Search for the share of P replaced by As that brings the density of LiZnP (half-Heusler) to 4.58 g/cm³, within 0.05 g/cm³, using PBE calculations in GPAW 26.7.0. Possible settings for the runs: 0, 25, 50, 75 and 100 % only.

Began at 50 % and got 4.13 g/cm³. The value is too low, but a single run gives no direction. Tried 75 % next and got 4.37 g/cm³.

A straight line through the last two runs reaches the target at about 97 %. Nearest available setting is 100 %, which gives 4.59 g/cm³. Inside the tolerance, so search finished. Total: three runs.